The question is which of 11 crystals of three elements has a formation energy of -1.2704 eV/atom, to within 0.1000 eV/atom. The formation energy is calculated for one candidate at a time with PBE in SIESTA.

The mean atomic mass is available for all the candidates, as follows.

```
candidate         structure  mean atomic mass (u)
Ga4N3F3                  C2                    38
HfMoO5                   C2                    51
Ru4SiGe3                 R3                    81
TaGe2Sn                P3m1                   111
Ge4PbC3                P3m1                    67
TaW4Mo3                Cmmm                   151
HfMo5N6               P-6m2                    62
NiSiAs         half-Heusler                    54
ZrHfSi2              Pmc2_1                    81
CoNi2Ru                C2/m                    69
CsMoO3     cubic perovskite                    55
```

For crystals of three elements, earlier data show a higher formation energy mostly accompanying a higher mean atomic mass. That trend informs which candidate comes next. We begin with HfMo5N6. Its formation energy is calculated as -0.5724 eV/atom. Too high. Moving to a lower mean atomic mass, we try Ga4N3F3 (38 u), which gives -1.2684 eV/atom. With -1.2684 eV/atom for Ga4N3F3, the target of -1.2704 eV/atom is met, and the search ends after two runs.